The biaxial strain in the (001) plane at which the volume per atom of GaIn3As4 (Pmm2) reaches 28.11 Å³, within 0.04 Å³, is sought by calculations with SevenNet-0 in SevenNet. The available settings are limited to -1, 0, +1 and +2 %.

At +1 %, a value of 28.39 Å³ is obtained in the first run. The value obtained so far is too high. Since stretching a crystal usually gives it more volume, −1 % was run next, and 27.85 Å³ was obtained. A linear estimate from the last two runs places the target at about 0.0 %. The run is made at 0 %, the nearest available setting, and gives 28.12 Å³. The tolerance is met, and the search is concluded after three runs.